Which of 12 crystals of space group P4/mmm has a transverse speed of sound of 2.006 km/s, within 0.100 km/s? I calculate the transverse speed of sound with PBE in VASP 6.6.1, one candidate at a time.

Below is the mean atomic mass of all candidates, known before the search.

| candidate | mean atomic mass (u) |
|---|---|
| NiMo | 77 |
| KHf2BiO6 | 70 |
| TiNbB2 | 41 |
| SrHfAl2O6 | 42 |
| CaTiSO2 | 30 |
| TiCrCN | 31 |
| SrZrAl2O6 | 33 |
| KTlI2 | 124 |
| Sc3GaN4 | 33 |
| Lu2PN | 99 |
| Sc2PN | 34 |
| SrTiAl2O6 | 29 |

Among crystals of space group P4/mmm, earlier results show that a higher mean atomic mass mostly comes with a lower transverse speed of sound. So I use the mean atomic mass to decide which candidate to try.

Starting with KHf2BiO6, I find 3.198 km/s.

Too high. The next candidate should have a higher mean atomic mass, so I pick Lu2PN (99 u), which gives 3.098 km/s.

This is too high, so I take a crystal with a higher mean atomic mass next: KTlI2, whose mean atomic mass is 124 u. It gives 1.081 km/s.

After three runs, I have not found the crystal I am looking for. The results so far and the rule that guided the search put its mean atomic mass between 99 u and 124 u, but none of the candidates I have not yet tried falls in that range. The closest result was for KTlI2, at 1.081 km/s.